Calculations with rVV10 in VASP serve to find the pressure that brings the density of NbSn2S6 (P-3m1) to 4.30 g/cm³, to within 0.03 g/cm³. Calculations are available only at 0, 2, 4 and 6 GPa, so the answer must be chosen from these settings.

In the first run, at 6 GPa, the value obtained is 4.83 g/cm³.

Because pressure raises the density, a value that is too high calls for a move to 4 GPa. That setting gives 4.69 g/cm³.

A linear estimate places the target at about -1.6 GPa. At 0 GPa, the nearest available setting, the result is 4.32 g/cm³.

With this result inside the tolerance, the search stops.